Sought: one of 9 films that contain tellurium with an electron affinity of 4.02 eV, within 0.04 eV. Candidates are calculated one at a time with PBE in CP2K 2026.2. The crystal structures had been relaxed with PBEsol before these calculations.

Earlier calculations provide the band gap listed below for each candidate.

```
candidate          crystal structure    film  band gap (eV)
Pb5TeSe2S2(11-20)               R-3m   8.6 Å           1.13
Hg5Te2Se2S(11-20)                R3m   4.4 Å           1.44
Pb5TeS4(110)                    I4/m   6.7 Å           0.79
VSbTe4(100)                   Pmn2_1   3.6 Å           0.61
AgBiTeO(100)                  P4/nmm   4.1 Å           0.52
Zn5Te4Se(100)                    I-4  14.2 Å           1.24
CaMgTe2(11-20)                  P3m1   7.1 Å           2.25
Sc2Sb2Te5Se(010)                  Cm   8.0 Å           0.33
Sc2GeTe2Se2(100)                Imm2  11.2 Å           0.44
```

Among films that contain tellurium, those with a larger band gap have mostly had a smaller electron affinity in earlier results, and the search uses this. Sc2Sb2Te5Se(010) is calculated first and gives 4.44 eV. Too high. Next is a crystal with a larger band gap: Pb5TeS4(110), at 0.79 eV. It gives 3.37 eV. Following a linear estimate, the target should lie at a band gap of about 0.51 eV. No remaining crystal is closer to this than AgBiTeO(100), at 0.52 eV. Its result is 3.79 eV. Drawing a straight line through the two most recent results points to a band gap of roughly 0.37 eV. Among the candidates left, Sc2GeTe2Se2(100) lies closest, at 0.44 eV, and its calculation returned 4.18 eV. The search ended without a match. From the results and the search rule, the wanted crystal should have a band gap between 0.44 eV and 0.52 eV, but no untried candidate falls in that range. The closest result was that of Sc2GeTe2Se2(100), at 4.18 eV.